Search among crystals of space group R-3c by band gap

A band gap of 4.596 eV, within 0.300 eV, is the target for a search among 12 crystals of space group R-3c. Each candidate is calculated in turn with mBJ in VASP 6.6.1. The geometries used here were obtained from an earlier relaxation with PBE. Each candidate is listed below with its known mean atomic mass.

```
candidate  mean atomic mass (u)
AlInO3                     38.0
InBO3                      34.7
ZnCO3                      25.1
LiNO3                      13.8
Tl2O3                      91.4
Ga2S3                      47.1
NaSr3SbO6                  45.8
AlInSe3                    75.7
LuAlO3                     50.0
K3CO3F                     24.5
In2O3                      55.5
LiNbO3                     29.6
```

For crystals of space group R-3c, earlier results indicate that the band gap is mostly smaller where the mean atomic mass is higher. Candidates are chosen accordingly. A value of 4.986 eV is calculated for the first candidate, LiNO3. With the result too high, ZnCO3 is calculated next, as its mean atomic mass of 25.1 u is higher. The value obtained is 6.097 eV. The value obtained for ZnCO3 moved in the wrong direction, so the mean atomic mass alone does not decide the outcome. Further candidates are calculated. A higher mean atomic mass is sought because the last value is too high. The candidate InBO3 (34.7 u) is taken and gives 4.631 eV. The crystal sought is thereby found, and no further candidates are examined.